Biaxial strain in the (001) plane needed to reach a target mean nearest-neighbour distance in ZrHfTi2Si8 (Amm2)

At which biaxial strain in the (001) plane does the mean nearest-neighbour distance of ZrHfTi2Si8 (Amm2) reach 2.582 Å, within 0.004 Å? This is answered here by calculations with PET-OMat-S in UPET. Calculations are available only at the following settings: -2, -1, 0, +1 and +2 %.

The search starts at 0 %, and the value there is 2.543 Å. The value so far is too low. Since stretching a crystal usually moves its atoms apart, the next setting to try is +2 %, which gives 2.580 Å. This is within the tolerance, so the search ends here.